The task is to find which of 11 crystals that contain gallium has a minimum direct gap of 2.9 eV, within 0.1 eV. Single-candidate runs with r2SCAN in GPAW are used. Structures: relaxed with PBE prior to the calculations reported here.

Known mean atomic mass of the candidates:

| candidate | mean atomic mass (u) |
|---|---|
| Ga3AsP2 (P3m1) | 57.7 |
| LiGaS2 (R3m) | 35.2 |
| Ga3InN4 (P-43m) | 47.5 |
| AlGaCu2O4 (P2/m) | 36.0 |
| Al2Ga3InP6 (Pm) | 47.0 |
| Ga3Fe (P4_2/mnm) | 66.3 |
| Ga5InP6 (Cm) | 54.1 |
| AlGa2As2P (Imm2) | 57.9 |
| ZnGa4HgS8 (C2) | 57.2 |
| Ga2InP3 (R3) | 57.9 |
| AlGa2N3 (Cc) | 34.7 |

Trend for crystals that contain gallium from earlier results: higher mean atomic mass, mostly smaller minimum direct gap. The search follows this trend.

First, LiGaS2 is calculated, giving 2.0 eV.

The value is below the target. The next candidate, AlGa2N3, has a lower mean atomic mass (34.7 u) and gives 2.9 eV.

With a deviation from 2.9 eV inside the tolerance, this crystal is the one sought.